The question is which of 11 crystals of space group Pmmm reaches a Fermi velocity of 5.24 ×10⁵ m/s, within 0.10 ×10⁵ m/s. We answer it by calculating one candidate after the other with PBE in CP2K 2026.2. Earlier calculations have already provided the volume per atom for all candidates. They are collected in the following table.

```
candidate  volume per atom (Å³)
TiCoCuPt                 13.291
CoRuWMo                  13.961
InCuAgPt                 16.671
AlCuAg                   18.460
HfNbSi2                  16.722
TiTaRe2                  15.743
ZrNbSi2                  17.008
ScNbH2                   11.720
TaVSi2                   14.432
TaCoRhRu                 13.935
AlCuRh                   16.407
```

To choose the next candidate, we use a trend seen in earlier results for crystals of space group Pmmm: where the volume per atom is larger, the Fermi velocity is mostly higher as well. Our first candidate, ScNbH2, has a Fermi velocity of 3.19 ×10⁵ m/s. This is too low, so we turn to a crystal with a larger volume per atom: CoRuWMo, whose volume per atom is 13.961 Å³. It gives 5.02 ×10⁵ m/s. A linear estimate from the last two results points to a volume per atom of about 14.230 Å³. Of those left, TaVSi2 is nearest at 14.432 Å³. It gives 5.34 ×10⁵ m/s. This crystal meets the requirement, which completes the search.